The minimum direct gap across crystals that contain arsenic and the search for a target value

The study searches 14 crystals that contain arsenic for one with a minimum direct gap of 0.58 eV, within 0.05 eV. We compute the minimum direct gap for one candidate after another, using revTPSS in VASP 6.6.1. Previous calculations supply the volume per atom for each candidate, listed here.

```
candidate          volume per atom (Å³)
Al2SbAs (P-4m2)                  26.116
AlGa4As5 (I-4)                   22.871
Al2Ga2InAs5 (Cm)                 23.914
AlIn2SbAs2 (Imm2)                28.632
HgAs2O6 (P-31m)                  11.816
As2O3 (P-3m1)                    11.545
AlGaInAs3 (P3m1)                 24.731
In3AsP2 (P3m1)                   26.756
Al3AsP2 (P3m1)                   21.354
BeSnAs2 (R3m)                    22.347
AlGaIn4As5P (Cm)                 26.116
NaMgAs (P4/nmm)                  23.102
Ga3InAs4 (P-43m)                 24.224
AlIn4SbAs5P (Cm)                 27.710
```

Earlier results for crystals that contain arsenic show that those with a larger volume per atom mostly have a smaller minimum direct gap. This guides the choice of candidates. We begin with Al3AsP2, which gives 2.52 eV. The result exceeds the target. We therefore pick AlIn2SbAs2, whose volume per atom is larger at 28.632 Å³, and obtain 0.34 eV. A linear estimate from the last two results suggests a volume per atom of about 27.831 Å³. Among those left, AlIn4SbAs5P is nearest, at 27.710 Å³. Its result is 0.64 eV. The search rule, applied to the results so far, puts the volume per atom of the wanted crystal between 27.710 Å³ and 28.632 Å³. No remaining candidate has a volume per atom in that window, so the screening stops here. The nearest value comes from AlIn4SbAs5P, with 0.64 eV.